The question here is which biaxial strain in the (0001) plane gives Zn2SeS (P3m1) a mean nearest-neighbour distance of 2.3442 Å, within 0.0020 Å. I calculated it with PBEsol in VASP 6.6.1. I have -4.5, -3, -1.5 and 0 % to choose from when setting up runs, and nothing in between.

At 0 % the result is 2.3562 Å. The result so far is too high. Since stretching a crystal usually moves its atoms apart, I moved to -1.5 %, which gives 2.3440 Å. The target of 2.3442 Å is met within the tolerance, and the search stops.